Suppose we need MgTe (wurtzite) with a mean nearest-neighbour distance of 2.767 Å, within 0.002 Å. Which biaxial strain in the (10-10) plane achieves this? Calculations with PET-MAD-S 1.6 in UPET 0.3.1 will tell. Calculations are available only at the following settings: -3, -1.5, 0, +1.5 and +3 %.

To start, we try 0 %, which gives 2.800 Å.

Physics tells us that stretching a crystal usually moves its atoms apart. With the current value too high, the search moves to -1.5 %, which gives 2.783 Å.

Drawing a straight line through the last two points gives an estimate of about -2.9 %. We run the nearest setting, -3 %, and get 2.766 Å.

This is within the tolerance, so the search ends.